# A step-by-step search among elemental crystals for a target shear modulus

Our task is to find a crystal. It should have a shear modulus of 69.5 GPa, within 4.0 GPa. The candidates are 10 elemental crystals, and we calculate them one by one with r2SCAN+rVV10 in VASP. Earlier calculations give the mean nearest-neighbour distance of each candidate. The table below lists these values.

| candidate | structure | mean nearest-neighbour distance (Å) |
|---|---|---|
| W | bcc | 2.730 |
| Si | P6_3/mmc | 2.347 |
| Pb | diamond | 2.984 |
| Cu | fcc | 2.523 |
| C | R-3m | 1.419 |
| Al | hcp | 2.818 |
| Sn | diamond | 2.830 |
| Ti | fcc | 2.899 |
| Sn | Pm-3m | 3.043 |
| Ta | bcc | 2.860 |

Earlier results for elemental crystals show a trend. Those with a larger mean nearest-neighbour distance mostly have a lower shear modulus. We use this to guide our choice.

1. Let us begin with Sn (diamond). Its shear modulus is 25.0 GPa.
2. The target is higher than this. We move to a crystal with a smaller mean nearest-neighbour distance. That is Si, at 2.347 Å. The result is 67.9 GPa.

So this crystal matches the target of 69.5 GPa. We can stop the search now.